Exercise: the biaxial strain in the (0001) plane that gives IrMo3O8 (R-3) a chosen volume per atom

Find the biaxial strain in the (0001) plane at which IrMo3O8 (R-3) has a volume per atom of 10.12 Å³, within 0.02 Å³. The runs use PBE in the unnamed plane-wave code. The search is restricted to -2.4, -1.6, -0.8 and 0 %, since no other settings can be run.

Run 1, at 0 %, gives 10.34 Å³. With the value too high and given that stretching a crystal usually gives it more volume, the search moves to −0.8 %. Result: 10.24 Å³.

A linear estimate gives about −1.76 %. The nearest setting that can be run is −1.6 %. It gives 10.13 Å³. Close enough to 10.12 Å³, within the tolerance. Done.